Which of 14 crystals that contain vanadium has a density of states near the Fermi level of 0.480 states/eV per atom, within 0.040 states/eV per atom? To answer this, PBEsol calculations in GPAW were run for one candidate at a time.

For reference, the candidates' volumes per atom from earlier calculations were as follows.

| candidate | structure | volume per atom (Å³) |
|---|---|---|
| ScVPt2 | Amm2 | 15.75 |
| ZrTiV2Si4 | Pmmm | 14.23 |
| V3W | P4/mmm | 13.70 |
| TiVO3 | cubic perovskite | 10.96 |
| Ti3VN4 | Pm-3m | 9.15 |
| Nb2V | I4/mmm | 16.01 |
| VP | NiAs type | 13.00 |
| V3Pt | Pm-3n | 13.53 |
| VO2 | fluorite | 8.72 |
| VN | wurtzite | 10.46 |
| ZrVSiC | R3m | 13.55 |
| V6GaSi | Pm-3 | 12.99 |
| V2Si3C5 | P3m1 | 10.79 |
| ZrVC2 | P4/mmm | 10.83 |

Among crystals that contain vanadium, a larger volume per atom had mostly gone with a higher density of states near the Fermi level in earlier results. The search used this as a guide, within crystals that contain vanadium only.

The first calculation, for V2Si3C5, returned 0.434 states/eV per atom.

Below target, so the search moved to a larger volume per atom: TiVO3 (10.96 Å³) gave 0.774 states/eV per atom.

The result lay above the target. The next candidate, ZrVC2, had a smaller volume per atom (10.83 Å³) and gave 0.470 states/eV per atom.

This was the crystal sought, and the search for 0.480 states/eV per atom ended after three runs.